**Tuning the share of Sc replaced by In to reach a chosen longitudinal speed of sound in ScN (rock salt)**

Here is the question. At which share of Sc replaced by In does the longitudinal speed of sound of ScN (rock salt) reach 6.538 km/s, within 0.200 km/s? We answer it with PET-OMAD-S calculations in UPET. The catch is that runs exist for 0, 25, 50, 75 and 100 % and for nothing in between.

Start with 0 %. The value comes out at 9.687 km/s. With the extreme setting yielding an excessive value in the first run, the remaining candidates all lie on a single side. The subsequent calculation at 25 % returns 8.314 km/s.

Draw a straight line through the last two runs. It hits the target at about 57 %. The nearest setting we can use is 50 %, and it gives 7.178 km/s. From a straight line through the last two runs, the target sits at roughly 64 %. Running at 75 %, the closest option, gives 6.585 km/s. That is close enough to the target. The search took four runs.